At which pressure does the lattice parameter b of In7Au4Sb (Amm2) reach 9.09 Å, within 0.01 Å? I answer this with LDA calculations in SIESTA 5.4.2. Calculations can be run at 0, 1, 2, 3 and 4 GPa, but not at values in between or beyond these.

I start at 0 GPa, which gives 9.23 Å. So far the result has been too high. Pressure usually shortens the lattice parameters, which is why I chose 2 GPa for the next run. The result was 9.16 Å. From the last two runs, a linear estimate gives roughly 4.0 GPa. I use 4 GPa, as close as the settings allow, and get 9.09 Å. With that, the target is met and no further runs are needed.